# SrGeO3 (cubic perovskite) and biaxial strain in the (111) plane: a step-by-step search for a wanted density

In this example we want to find the biaxial strain in the (111) plane at which the density of SrGeO3 (cubic perovskite) comes to 6.387 g/cm³, within 0.020 g/cm³. We answer this with calculations using rigid-ion Morse in LAMMPS. Only -3.6, -2.4, -1.2 and 0 % are available as settings for the runs, and any answer must be chosen from among them.

To get started, we calculate at 0 % and obtain 6.165 g/cm³.

With a value that is too low, we can use what physics tells us to pick the next setting. In this case stretching a crystal usually lowers its density, which points toward −2.4 %, and that setting gives 6.398 g/cm³.

This is close enough to 6.387 g/cm³ to count as a match, so no further runs are needed. In total we made two runs.

Between the runs, the value would pass through exactly 6.387 g/cm³ at about −2.29 %, according to interpolation.